Finding the pressure at which TaSO (Cmmm) reaches the wanted density

I search for the pressure that gives TaSO (Cmmm) a density of 8.25 g/cm³, within 0.02 g/cm³. The runs use PET-OMat-S in UPET 0.3.1. The available runs cover 0, 2, 4, 6 and 8 GPa, with nothing in between.

The first result, at 0 GPa, is 8.14 g/cm³. The value so far is too low. Since pressure raises the density, I move to 2 GPa, which gives 8.24 g/cm³. That result is close enough to 8.25 g/cm³, and the search ends after two runs.